Among 11 crystals of space group Cm that contain carbon, a crystal is sought whose shear modulus is 123 GPa, within 7 GPa. Each candidate is calculated in turn with PET-OMat-S, using UPET 0.3.1.

The table below lists the formation energy for each candidate, taken from earlier calculations.

\begin{tabular}{lr}
\hline
candidate & formation energy (eV/atom) \\
\hline
GePb2C & 0.880 \\
Zr2Hf2CN3 & -1.640 \\
Ta2W4CN5 & -0.515 \\
HfNb5C5 & -0.666 \\
Ta4WMoC2N4 & -0.845 \\
GePb6C & 0.437 \\
Ta2VW3C6 & -0.211 \\
Si7Sn3C2 & 0.362 \\
Nb3VC2N2 & -0.651 \\
Si4Ge3SnC2 & 0.274 \\
Si2GeC2 & 0.115 \\
\hline
\end{tabular}

Among crystals of space group Cm that contain carbon, a higher formation energy has in earlier results mostly gone with a lower shear modulus. The search makes use of this.

First, GePb6C is calculated, giving 8 GPa. Since the result is too low, Nb3VC2N2 is chosen next for its lower formation energy of -0.651 eV/atom. The result is 166 GPa. By a linear estimate from the last two results, the target corresponds to a formation energy of about -0.355 eV/atom. The nearest remaining candidate is Ta2VW3C6, at -0.211 eV/atom. It gives 195 GPa. With Ta2VW3C6, the value moved the wrong way, despite the guide. The formation energy does not account for everything, and further candidates are calculated. As the value is above the target, Si7Sn3C2 is tried next, having a higher formation energy (0.362 eV/atom). It yields 24 GPa. The last two results, joined by a straight line, point to a formation energy near 0.030 eV/atom. The closest remaining candidate, Si2GeC2 (0.115 eV/atom), gives 120 GPa. This crystal fulfils the requirement. No further candidates are examined.